For CaLaTi2O6 (Fm-3m), the density should come to 5.200 g/cm³, within 0.008 g/cm³. Calculations with PBE+U+SOC in the unnamed code determine the pressure needed. Calculations are available only at the following settings: 0, 1.5, 3, 4.5 and 6 GPa.

The search begins at 0 GPa, with a result of 5.072 g/cm³. The value so far is too low. Since pressure raises the density, the next run moves to 1.5 GPa, which gives 5.115 g/cm³.

The linear estimate from the last two runs is about 4.5 GPa. We take 4.5 GPa, the nearest setting available, and obtain 5.196 g/cm³. That falls within the tolerance, which ends the search. It took three runs in total.